Sought here is the thickness of a film with (001) faces that gives ZnS (P4_2/mnm) a mean nearest-neighbour distance of 2.270 Å within 0.003 Å. The values come from r2SCAN in VASP 6.6.1. Runs are possible only at 3.8, 7.6, 11.4 and 15.2 Å.

Starting at 7.6 Å yields 2.250 Å.
Since the value is too low and a single run cannot tell the direction, 11.4 Å is tried next, giving 2.269 Å.
The target of 2.270 Å is met within the tolerance, and the search is complete after two runs.